For Y2Sc2AlN5 (Cm) I look for the strain along [100] under uniaxial stress that brings the density to 5.058 g/cm³ within 0.005 g/cm³. The runs are PET-MAD-S 1.6+D3(BJ) calculations done in UPET. The available settings are limited to -3.6, -2.4, -1.2 and 0 %. No other settings can be run.

At 0 % the result is 4.959 g/cm³. I next try -2.4 %, because the current value is too low and stretching a crystal usually lowers its density. The run gives 5.027 g/cm³. From the last two runs, a straight line points to about -3.5 %. At -3.6 %, the nearest available setting, the result is 5.060 g/cm³. This meets the target of 5.058 g/cm³ within the tolerance, so no further run is needed.

I list all runs described above in the order in which I made them.

```
strain (%)  density (g/cm³)
0                     4.959
-2.4                  5.027
-3.6                  5.060
```